It is to be determined at which biaxial strain in the (001) plane a minimum direct gap of 3.13 eV ± 0.02 eV is obtained for BaZrO3 (cubic perovskite). PBE calculations are run in CP2K for this. The runs are restricted to 0, +1.5, +3 and +4.5 %.

The search is started at +4.5 %, where 3.02 eV results.
Too low a value was returned by the first run, made at an extreme setting. This left settings on a single side, of which +1.5 % was taken next. It gave 3.24 eV.
A straight line through the last two runs reaches the target at about +3.0 %. The nearest available setting, +3 %, gives 3.13 eV.
This result is accepted, as it falls within the tolerance of the target. The search required three runs.